# Search among point defects in crystals that contain lutetium for a specified maximum gap near the Fermi level

This memo reports a search among 11 point defects in crystals that contain lutetium for one with a maximum gap near the Fermi level of 2.571 eV, to within 0.090 eV. Candidates are calculated one after another with r2SCAN using the unnamed plane-wave code.

From earlier calculations, the distance to the site's neighbours of each candidate is:

```
candidate  crystal structure                      defect  mean distance to neighbours (Å)
LaLuF6                  P2/m  Hf-doped, cell of 32 atoms                            2.217
LuYGa2O6                Imm2                    16.7% Cl                            2.617
RbLuSO                   R3m   I-doped, cell of 28 atoms                            3.008
LaLuY2O6                P3m1  Mg-doped, cell of 40 atoms                            2.435
NaLuS2                  R-3m   K-doped, cell of 28 atoms                            2.988
LuScAl2O6              P-3m1   F-doped, cell of 30 atoms                            1.885
LuVO4                 I4_1/a  Sn-doped, cell of 24 atoms                            1.954
LuAlGa2O6                 R3  Zn-doped, cell of 40 atoms                            2.054
Lu4S5O                    C2                       5% As                            2.825
LuTa2InO8                 P2  Sc-doped, cell of 48 atoms                            2.136
LuScSi2O7                 C2  Cl-doped, cell of 33 atoms                            2.091
```

For point defects in crystals that contain lutetium, earlier results link a larger distance to the site's neighbours to a smaller maximum gap near the Fermi level in most cases. The choice of candidates follows that trend.

The first candidate is Zn-doped LuAlGa2O6, and its maximum gap near the Fermi level comes out as 3.733 eV. The value is above target. A larger distance to the site's neighbours should help, so Mg-doped LaLuY2O6 (distance to the site's neighbours 2.435 Å) was run next and gives 4.225 eV. Mg-doped LaLuY2O6 goes against the rule of thumb, showing that distance to the site's neighbours does not fully determine the result. Further candidates follow. Next, Lu4S5O with 5% As, picked for its larger distance to the site's neighbours of 2.825 Å because the last value was too high. It returns 1.263 eV. From the last two results, a linear estimate calls for a distance to the site's neighbours of roughly 2.653 Å. Next is LuYGa2O6 with 16.7% Cl, with 2.617 Å, returning 2.596 eV. This is the crystal the search was looking for, so it ends here.